Using PBE in VASP 6.6.1, we go through 14 crystals of space group P6_3mc one by one, looking for a volume per atom of 12.3 Å³ within 0.7 Å³. We already have the mean atomic mass for all candidates, as listed below.

| candidate | mean atomic mass (u) |
|---|---|
| CdZnS2 | 60.48 |
| NbSiC2 | 36.25 |
| AlGa2P3 | 43.23 |
| ZnS | 48.72 |
| Pr8Ga3Co | 116.28 |
| AgGeN | 64.84 |
| GaAl3N4 | 25.84 |
| VCo2Au | 91.44 |
| Ti2Cr2AlN3 | 33.59 |
| Cs6ZnSe4 | 107.16 |
| Ba3Cr8Bi4 | 110.93 |
| DyEr7Tl3Fe | 166.86 |
| GaInN2 | 53.14 |
| SiC | 20.05 |

Among crystals of space group P6_3mc, a higher mean atomic mass has mostly gone with a larger volume per atom in earlier results. We use that to guide the choice.

1. First up is Pr8Ga3Co, with a volume per atom of 28.5 Å³.
2. Being too high, this points towards a lower mean atomic mass. The candidate AlGa2P3, with a mean atomic mass of 43.23 u, gives 20.9 Å³.
3. The result is too high, so the next mean atomic mass should be lower. SiC has 20.05 u. It gives 10.5 Å³.
4. Drawing a straight line through the last two points, the target should sit at a mean atomic mass near 24.06 u. The closest remaining candidate is GaAl3N4 at 25.84 u, which gives 10.9 Å³.
5. Below the target. Ti2Cr2AlN3 has a higher mean atomic mass, 33.59 u, and gives 10.9 Å³.
6. That is too low, so a crystal with a higher mean atomic mass is next: NbSiC2, whose mean atomic mass is 36.25 u. It gives 12.4 Å³.

With that, the crystal we were after is found, after six runs.